Our goal: tune the share of Ge replaced by P until the lattice parameter b of GeSn (Pm) comes to 4.355 Å, to within 0.008 Å. Each run is an LDA calculation done in CP2K 2026.2. The settings we can run are 0, 6.25, 12.5 and 25 %, and those are the only ones available to us.

The first run is at 6.25 %, and it gives 4.299 Å. The result is too low, and we need a second point to know which way to move. At 25 % we get 4.416 Å. The linear estimate from the last two runs is about 15.2 %. We take 12.5 %, the nearest setting we have, which gives 4.350 Å. That falls within the tolerance, so we are done.